Identifying a crystal with a chosen density among crystals that contain silicon

Among 10 crystals that contain silicon, the aim is a density of 4.51 g/cm³ (tolerance 0.30 g/cm³). Candidates are calculated one by one using r2SCAN in the unnamed plane-wave code. The following table gives the known mean atomic mass of every candidate.

| candidate | mean atomic mass (u) |
|---|---|
| Al4Ga4Si3GeO20 (P1) | 27 |
| Si4GeC5 (P3m1) | 25 |
| CaMgSi2O6 (C2/c) | 22 |
| NiIrSi2 (Pmn2_1) | 77 |
| Si3SnO8 (P-4m2) | 28 |
| Si2Ge3Sn (Cm) | 65 |
| Si5C (P3m1) | 25 |
| LaIr2Si2 (I4/mmm) | 116 |
| CuSiSN (P6_3mc) | 34 |
| Si3GeN4O2 (P1) | 24 |

Guided by earlier results for crystals that contain silicon, in which the density is mostly higher where the mean atomic mass is higher, the search proceeds accordingly.

First, Al4Ga4Si3GeO20 is calculated, yielding 3.95 g/cm³. The value is too low. Next comes CuSiSN, with a higher mean atomic mass of 34 u, giving 2.93 g/cm³. CuSiSN departs from the rule of thumb, as its result lies further from the target. Factors beyond mean atomic mass play a role. Since the value lies below the target, we choose Si2Ge3Sn, a crystal with a higher mean atomic mass (65 u). It returns 4.61 g/cm³. With the target of 4.51 g/cm³ met, this crystal is the one sought, found after three runs.